To answer at which share of Ge replaced by B the lattice parameter a of Ge3Sn (Pmn2_1) reaches 3.878 Å within 0.020 Å, runs with GFN1-xTB in tblite 0.8.0 are carried out. Within this work, runs are possible at 0, 4.17, 8.33 and 16.67 % and at no other settings.

At 0 %, the first run yields 4.205 Å. A value that is too high at an end of the range leaves just one direction to go. So the search moves to 4.17 %. This run gives 4.141 Å. According to a linear estimate from the last two runs, the target lies near 21.3 %. The closest available setting, 16.67 %, gives 3.868 Å. Here the tolerance is met, and the search stops after three runs in total.

In the table below, the runs described above appear in the order in which they were carried out.

```
share replaced (%)  a (Å)
0                   4.205
4.17                4.141
16.67               3.868
```